Among 10 crystals of space group R-3m, I wanted to find one with an effective electron mass of 0.49 mₑ, allowing 0.01 mₑ. Rather than calculating all of them, I computed the effective electron mass with r2SCAN in the unnamed plane-wave code for one candidate after another.

The following table summarises the minimum direct gap of each candidate, taken from calculations carried out earlier.

| candidate | minimum direct gap (eV) |
|---|---|
| GaCuO2 | 2.19 |
| Cs2Pb2O3 | 1.64 |
| Y4InN5 | 1.58 |
| Mg6As3P | 1.22 |
| Cs2Sn2O3 | 1.30 |
| Cs2Ge2O3 | 1.45 |
| KAsO2 | 1.97 |
| LiAsSe2 | 1.41 |
| LiScO2 | 4.41 |
| GaIn3Cd2O8 | 1.61 |

For crystals of space group R-3m, previous results indicate that the effective electron mass is mostly larger when the minimum direct gap is larger. This tells me which candidate to take next.

A first calculation, for Cs2Sn2O3, gives 0.32 mₑ. The result is below the target. Moving to a larger minimum direct gap, I took GaCuO2, at 2.19 eV, which gives 0.49 mₑ. With this, I have found the crystal sought. The search took two runs.